This section describes a search for the pressure that brings the mean nearest-neighbour distance of CaZrI2O2 (P4mm) to 2.5121 Å, within a tolerance of 0.0009 Å. All runs used PBE+D3(BJ) in VASP 6.6.1. The setting can take only the values 0, 0.5, 1 and 2 GPa, and no other values were available for the calculations.

The search begins at 0 GPa, with a result of 2.5219 Å. At this point the value is too high. It is known that pressure usually brings the atoms closer together. Following this, we chose 1 GPa, which gives 2.5126 Å. This is within the tolerance of the target, and the search ends here.